For ZnO (zinc blende), the share of Zn replaced by Mg that gives a density of 2.8 g/cm³, within 0.1 g/cm³, is sought with r2SCAN calculations in VASP. Only the settings 0, 25, 50, 75 and 100 % are available for runs.

A first calculation at 0 % yields 5.7 g/cm³. The first run used the extreme setting and gave a value that is too high, so only settings on one side remain. The next is 50 %, which gives 4.3 g/cm³. Going further in the same direction, to 100 %, gives 2.8 g/cm³. The run at 100 % lands within tolerance: 2.8 g/cm³. Total: three runs.